# Ga2In2Se3S (P3m1): reaching a target band gap by varying the biaxial strain in the (0001) plane

Target: a band gap of 0.51 eV for Ga2In2Se3S (P3m1), within 0.04 eV. The biaxial strain in the (0001) plane is varied. Runs use PBE+D3(BJ) in SIESTA. Structures were relaxed with r2SCAN+D3(BJ) before these calculations. Runs are available only at -2, -1, 0, +1 and +2 %.

Run 1 at 0 % gives 0.67 eV. That is too high. One run does not show which way to go. A second run is made at +2 %. It gives 0.34 eV.

The last two runs, joined by a straight line, point to about +1.0 %. The closest available setting is +1 %, which gives 0.50 eV. This is within the tolerance. The search ends.